We look for the biaxial strain in the (0001) plane that gives SiO2 (P6_422) a band gap of 5.805 eV, to within 0.010 eV. Each run is an MS2 calculation in GPAW. Before these calculations, the crystal structures had been relaxed with another method, PBE. For this search, the available settings are 0, +1.5, +3 and +4.5 %. Values in between cannot be calculated.

The first run, at 0 %, gives 5.950 eV. Because the first run sat at the end of the range and came out too high, only one side can be searched. +1.5 % is tried next. It yields 5.898 eV.

The linear estimate from the last two runs is +4.2 %. Nearest to that is +4.5 %, which gives 5.684 eV. Next comes a linear estimate. The last two runs point to about +2.8 %. At +3 %, the closest setting, the result is 5.806 eV. The result matches 5.805 eV within the tolerance. We stop here.